## Finding a crystal with a wanted effective electron mass among crystals of two elements

The aim is to find, among 11 crystals of two elements, one with an effective electron mass of 0.48 mₑ (tolerance 0.01 mₑ). Each candidate is calculated in turn with PBEsol in FLEUR. The geometries come from an earlier PBE relaxation.

The table lists the minimum direct gap of each candidate, taken from earlier calculations.

```
candidate	structure	minimum direct gap (eV)
KI	CsCl type	3.5
PbSe	rock salt	0.4
PbTe	rock salt	0.8
NaI	CsCl type	2.8
PbS	rock salt	0.4
GaN	wurtzite	1.7
Li2Se	antifluorite	3.2
GaN	zinc blende	1.5
CdSe	wurtzite	0.4
RbF	rock salt	5.4
LiBr	rock salt	4.7
```

Among crystals of two elements, a larger minimum direct gap has mostly gone with a larger effective electron mass in earlier results. The choice follows this.

The search begins with CdSe, at 0.05 mₑ. Too low. Next is RbF, with the larger minimum direct gap of 5.4 eV, giving 0.48 mₑ. That matches 0.48 mₑ within tolerance, and this crystal is the one looked for, found after two runs.